### Volume per atom of NaI (rock salt) as a function of biaxial strain in the plane normal to [001]

At which biaxial strain in the plane normal to [001] does the volume per atom of NaI (rock salt) reach 35.30 Å³, within 0.10 Å³? Calculations with PBE in the unnamed code answer this question. For this search, the permitted settings are -2, 0, +0.5, +1, +2.5 and +3 % and no others.

The search begins at 0 %, which gives 34.78 Å³. Because stretching a crystal usually gives it more volume, a value that is too low calls for a move toward +2.5 %. The run there gives 36.08 Å³. The last two runs, joined by a straight line, point to about +1.00 %. Taking the nearest setting, +1 %, gives 35.30 Å³. That is close enough to 35.30 Å³, so the search stops after three runs.